For Ge2SiN4 (P2_1/m), we vary the strain along [001] under uniaxial stress until the band gap matches 4.80 eV within 0.01 eV. All runs use PBE0@PBE in GPAW. All calculations use structures that we first relax with PBE. The available settings are limited to 0, +1, +2 and +3 %.

A first run at 0 % gives a value of 4.85 eV.

The result at the extreme setting exceeds the target, which leaves settings on a single side. Of these, +2 % is the next to run, and it returns 4.74 eV.

A linear estimate from the last two runs places the target near +0.9 %. We run the closest available setting, +1 %, and obtain 4.80 eV.

The result meets the target of 4.80 eV within the tolerance, so the search stops after three runs.